Which of 14 crystals of two elements has a maximum zone-centre phonon frequency without LO shift of 391 cm⁻¹, within 20 cm⁻¹? To find out, the maximum zone-centre phonon frequency without LO shift was calculated for one candidate after another with PBE in Quantum ESPRESSO. Earlier calculations give the mean nearest-neighbour distance for every candidate, as shown in the following table.

| candidate | structure | mean nearest-neighbour distance (Å) |
|---|---|---|
| LiHf2 | I4/mmm | 3.0367 |
| LaAs | rock salt | 3.0984 |
| MgF2 | Pa-3 | 2.0481 |
| Na3Bi | Fm-3m | 3.3310 |
| LaI3 | P6_3/m | 3.2982 |
| GeS2 | I-42d | 2.2513 |
| Mg2Sn | antifluorite | 2.9480 |
| IrSi | CsCl type | 2.6011 |
| MnTe | rock salt | 2.8819 |
| MoN | WC type | 2.1851 |
| TiO2 | fluorite | 2.0891 |
| Na3As | Fm-3m | 3.1077 |
| SnO2 | P3_221 | 1.9691 |
| MnS | rock salt | 2.5537 |

Earlier results for crystals of two elements show that those with a larger mean nearest-neighbour distance mostly have a lower maximum zone-centre phonon frequency without LO shift, and this was used to guide the choice of candidates. The search started with MnS, giving a maximum zone-centre phonon frequency without LO shift of 221 cm⁻¹. Since the result is too low, I moved to TiO2, whose mean nearest-neighbour distance is smaller at 2.0891 Å, and this gives 565 cm⁻¹. The last two results give a linear estimate of about 2.3241 Å for the mean nearest-neighbour distance. Among those left, GeS2 comes nearest at 2.2513 Å, and its result is 382 cm⁻¹. This is close enough to 391 cm⁻¹ to meet the tolerance, so this crystal is the one that was wanted.